### Locating the share of Se replaced by S at which MgZn2CdSe4 (Cm) attains a given mean nearest-neighbour distance

The share of Se replaced by S at which the mean nearest-neighbour distance of MgZn2CdSe4 (Cm) attains 2.49 Å, within 0.01 Å, was located by means of PBEsol calculations in GPAW. Runs are available at 0, 25, 50, 75 and 100 % and at no other settings.

The search started at 50 %, where the value obtained was 2.39 Å. The result lies below the target. To establish the trend, a second point was calculated at 100 %, giving 2.36 Å. Since the change was in the wrong direction, the next run was placed on the other side, at 25 %, which yielded 2.42 Å. The last step moved in the right direction but not far enough, so the next calculation was made further on, at 0 %. It gave 2.48 Å. The result is within the tolerance, and no further runs were needed. In total the search took four runs.